One candidate at a time, the elastic constant C33 of 10 crystals of space group P-6m2 is calculated with SevenNet-0+D3(BJ) in SevenNet until one comes to 161.4 GPa within 7.0 GPa.

The table sets out the formation energy of every candidate, as known from earlier calculations.

| candidate | formation energy (eV/atom) |
|---|---|
| AlGaIn2S6 | -0.746 |
| AlGaIn2Se6 | -0.513 |
| GaInS2 | -0.641 |
| WMoTe2Se2 | -0.426 |
| Al2SeS | -0.783 |
| Sc2GaInO6 | -2.652 |
| Ga2TeSe | -0.426 |
| WMoSe2S2 | -0.838 |
| ScNbAs2 | -0.968 |
| AlGaIn2O6 | -2.107 |

The choice is guided by earlier results for crystals of space group P-6m2: where the formation energy is higher, the elastic constant C33 is mostly lower. A first calculation, for Al2SeS, gives 32.4 GPa. That is too low. The next candidate has a lower formation energy: AlGaIn2O6 (-2.107 eV/atom), which gives 276.8 GPa. The last result is too high, so a crystal with a higher formation energy comes next: ScNbAs2, at -0.968 eV/atom. It gives 157.4 GPa. Close enough to 161.4 GPa, so this crystal is the one looked for.